At which pressure does the lattice parameter b of SnO (Cmc2_1) reach 4.920 Å, within 0.010 Å? Calculations with PET-OMat-S+D3(BJ) in UPET answer this. Calculations can be run at 0, 0.5, 1 and 2 GPa and at no other settings.

The search starts at 0 GPa with a result of 5.177 Å. With the value too high, the search moves toward 0.5 GPa because pressure usually shortens the lattice parameters. That run gives 5.032 Å.

The linear estimate from the last two runs is about 0.89 GPa. The next run uses the nearest available setting, 1 GPa, and gives 4.993 Å. From a straight line through the last two results, the target lies near 1.94 GPa. At 2 GPa, the closest available setting, the result is 4.925 Å. With this result inside the tolerance, the search for 4.920 Å is complete.